**Screening crystals with the zinc-blende structure for a given maximum zone-centre phonon frequency without LO shift**

Among 13 crystals with the zinc-blende structure, we look for one with a maximum zone-centre phonon frequency without LO shift of 302.1 cm⁻¹, within 10.0 cm⁻¹. Each candidate is calculated in turn with LDA in CP2K. The candidates and their bulk moduli, as found in earlier calculations, are these:

| candidate | bulk modulus (GPa) |
|---|---|
| GeSn | 55.67 |
| HgSe | 57.05 |
| BP | 172.79 |
| GaP | 89.94 |
| ZnS | 87.04 |
| HgS | 65.02 |
| CdO | 114.17 |
| ZnSe | 71.46 |
| InP | 70.75 |
| InSb | 46.50 |
| ZnO | 158.20 |
| GaAs | 73.54 |
| AlP | 88.70 |

Among crystals with the zinc-blende structure, a higher bulk modulus has mostly gone with a higher maximum zone-centre phonon frequency without LO shift in earlier results, and the search uses this.

For HgS, calculated first, the result is 184.9 cm⁻¹.

The last value is too low. A higher bulk modulus points to AlP, at 88.70 GPa, which gives 444.4 cm⁻¹.

The last two results, joined by a straight line, reach the target at a bulk modulus of about 75.71 GPa. Next comes GaAs, the closest left at 73.54 GPa, which gives 272.1 cm⁻¹.

Too low. The next candidate should have a higher bulk modulus, so we take ZnS (87.04 GPa). Its result is 295.4 cm⁻¹.

Its value matches the target of 302.1 cm⁻¹ within the tolerance, so this is the crystal the search looked for.